At which pressure does the volume per atom of Cu6RhIr (P-6m2) hit 11.29 Å³, within 0.03 Å³? We find out by running LDA calculations in SIESTA. The settings available for runs are 0, 4, 8 and 12 GPa, and only those.

First up is 0 GPa, giving 11.66 Å³. So far the result is too high. We know that pressure lowers the volume per atom, so that points to 4 GPa as the next setting. It gives 11.47 Å³. A straight line through the last two runs reaches the target at about 7.8 GPa. The nearest available setting is 8 GPa, which gives 11.30 Å³. Close enough to the target of 11.29 Å³, so we are done after three runs.